Goal: find the strain along [010] under uniaxial stress at which Al4Co2RhRu (Pmm2) has a density of 7.076 g/cm³, within 0.004 g/cm³. We use PET-OMat-S calculations in UPET 0.3.1. The data set covers -0.8, 0, +0.8 and +1.6 % and no other settings.

Run 1 is at -0.8 %. The result is 7.100 g/cm³. Because stretching a crystal usually lowers its density, a value that is too high calls for a move to +0.8 %. The run with +0.8 % gives 7.045 g/cm³. The last two runs give a linear estimate of about -0.10 %. The next run is at 0 %, the nearest available setting. It gives 7.073 g/cm³. This is within the tolerance. The search ends here.